The biaxial strain in the (0001) plane is varied until the minimum direct gap of SiC (P6_3mc) comes to 3.226 eV, within 0.010 eV. The runs use PBEsol in GPAW 26.7.0. A run can be set up at -3.6, -2.4, -1.2 and 0 %, but not at any other setting.

Starting at 0 %, the calculation gives 3.331 eV.

The result of the first run, taken at an end of the available settings, is too high. This leaves the settings on one side only. With -2.4 %, the calculation gives 3.225 eV. This is within the tolerance. The search is complete.